The question is at which biaxial strain in the (0001) plane the mean nearest-neighbour distance of ReWMo2S8 (P3m1) reaches 2.3980 Å, within 0.0007 Å. It is answered by PBE+D3(BJ) calculations in GPAW. No settings other than -2, -1, 0, +1 and +2 % are accessible for the runs.

The search is started at +2 %, where 2.4089 Å results. It is known that stretching a crystal usually moves its atoms apart. With the current value too high, the search was therefore moved to +1 %, which gave 2.4040 Å.

The last two runs are joined by a straight line, which meets the target at about -0.2 %. The nearest setting, 0 %, gives 2.4001 Å. From a straight line through the last two results, the target is expected near -0.5 %. The run is made at -1 % and gives 2.3967 Å. Between the neighbouring settings -1 % and 0 % the target of 2.3980 Å is crossed, yet neither result falls within the tolerance. The best result, 2.3967 Å, was obtained at -1 %. If a straight line is drawn between the two results, 2.3980 Å is reached at about -0.6 %.